Among 11 crystals that contain lithium, a crystal is sought with an elastic constant C12 of 14.23 GPa, within a tolerance of 2.00 GPa. The elastic constant C12 of each candidate is calculated in turn with LDA, using VASP. The volume per atom of each candidate is known from earlier calculations and is listed below.

| candidate | structure | volume per atom (Å³) |
|---|---|---|
| LiBiF4 | R-3m | 12.8 |
| Li5Br2Cl3 | R-3m | 16.7 |
| LiZnP | half-Heusler | 14.7 |
| Li3Au | Fm-3m | 14.2 |
| Li5AlTeN2 | P4/mmm | 14.4 |
| LiI | rock salt | 24.5 |
| LiAg | CsCl type | 14.2 |
| LiAlAg2 | Heusler | 14.7 |
| Li2MgTl | Heusler | 17.6 |
| LiPbBi | half-Heusler | 31.4 |
| Li2ZrMoO6 | R-3 | 10.5 |

Earlier results for crystals that contain lithium show that those with a larger volume per atom mostly have a lower elastic constant C12, and this guides the choice of candidates.

The first candidate is LiAg, for which the elastic constant C12 comes out as 56.48 GPa. The result lies above the target. A candidate with a larger volume per atom is therefore selected, namely LiI, at 24.5 Å³, and its calculation yields 14.19 GPa. This crystal is therefore the one sought, and the search ends.